For MoN (NiAs type), we look for the share of Mo replaced by Nb that gives a mean nearest-neighbour distance of 2.200 Å (within 0.003 Å). Calculations with PET-MAD-S 1.6 in UPET 0.3.1 will tell us. Our choice is limited to 0, 33.3, 50, 83.3 and 100 %. Any other setting is outside what we can compute.

Run one, at 0 %, gives 2.175 Å.

We started at the extreme setting. The value was too low. So we can only move in one direction, and 50 % comes next. It gives 2.201 Å.

That meets the tolerance. No further runs are needed.

Between the runs, interpolation places exactly 2.200 Å near 48.1 %.